Finding the biaxial strain in the (10-10) plane at which PtIr (R-3m) reaches a target maximum zone-centre phonon frequency without LO shift

The question is at which biaxial strain in the (10-10) plane the maximum zone-centre phonon frequency without LO shift of PtIr (R-3m) reaches 156 cm⁻¹, within 2 cm⁻¹. This can be answered with calculations using MACE-MPA-0 in MACE. Only the following settings can be run: -1.5, 0, +1.5 and +3 %.

At +1.5 % the result is 163 cm⁻¹. Too high so far. To see which way the value moves, a second run at 0 % is needed, and it gives 176 cm⁻¹. A linear estimate based on the last two runs suggests +2.3 %. The closest setting is +3 %, and the calculation there gives 152 cm⁻¹. The search ends without a match. Settings +1.5 % and +3 % are neighbours, and their results bracket 156 cm⁻¹, yet both fall outside the tolerance. Of the two, +3 % comes closest at 152 cm⁻¹. Interpolating linearly between them puts the target at roughly +2.5 %.